The volume per atom of ZnAs (Pbca) is to be brought to 20.274 Å³ (tolerance 0.020 Å³) by varying the strain along [010] under uniaxial stress. Each run uses PBE in GPAW 26.7.0. Runs can be set up at -1.2, 0, +1.2 and +2.4 %. Intermediate settings are not possible.

At -1.2 % the first run gives 19.947 Å³. Value too low at this point. Because stretching a crystal usually gives it more volume, the correction points toward 0 %. Run at 0 %: 20.055 Å³. From a linear estimate through the last two points, the target lies at about +2.4 %. The nearest setting available is +2.4 %, which gives 20.282 Å³. That meets the target 20.274 Å³ within tolerance. Search stopped after three runs.